# Hafnium vacancies screened for a target defect formation energy

We search 14 hafnium vacancies for a defect formation energy of 2.74 eV, within 0.50 eV. Each candidate needs its own calculation. These use MACE-MPA-0 in MACE.

For each candidate, the maximum shift of a host atom is already known from previous calculations. The table collects them.

```
candidate      crystal structure                                                                  defect  max. shift of a host atom (Å)
ZrHf3Si4Se2S2               I4mm               Hf vacancy (next to 4 S, 1 Se and 4 Si), cell of 47 atoms                          0.062
MgHfO3                       R3c                                            Hf vacancy, cell of 39 atoms                          0.470
Hf2Te3S3                       –                       Hf vacancy (7-fold site), sheet, cell of 31 atoms                          0.911
HfTiO4                      P2_1                                            Hf vacancy, cell of 23 atoms                          0.795
Zr3HfCN3                     R3m                                            Hf vacancy, cell of 31 atoms                          0.130
ZrHf3N4                     Cmmm                              Hf vacancy (site 1 of 2), cell of 31 atoms                          0.098
HfTi2N3                    P-3m1                                            Hf vacancy, cell of 23 atoms                          0.108
Hf3As2S3                   P-62m                                            Hf vacancy, cell of 23 atoms                          0.299
Zr2Hf3N5                    R-3m                              Hf vacancy (site 1 of 2), cell of 29 atoms                          0.116
HfS2                           –                                     Hf vacancy, sheet, cell of 35 atoms                          0.150
HfO2                    P4_2/nmc     Hf vacancy, +1% biaxial strain in the (001) plane, cell of 23 atoms                          0.387
HfTaTe2S2                      –                                     Hf vacancy, sheet, cell of 35 atoms                          0.269
Zr2Hf3CN4                     Cm                              Hf vacancy (site 2 of 3), cell of 29 atoms                          0.146
CaHfAs2                     R-3m  Hf vacancy, −0.5% biaxial strain in the (0001) plane, cell of 27 atoms                          0.084
```

The choice is guided by earlier results for hafnium vacancies. In those, the maximum shift of a host atom and the defect formation energy mostly increase together. A larger maximum shift of a host atom therefore points to a higher defect formation energy.

1. The Hf vacancy in ZrHf3N4 is calculated first. Its defect formation energy is 2.21 eV.
2. Too low. We move to a larger maximum shift of a host atom and choose the Hf vacancy in Zr3HfCN3 (0.130 Å). The result is 3.50 eV.
3. The result is above the target. The next candidate should have a smaller maximum shift of a host atom. We take the Hf vacancy in HfTi2N3, whose maximum shift of a host atom is 0.108 Å. It gives 3.05 eV.

The result is close enough to the target. This crystal is the answer.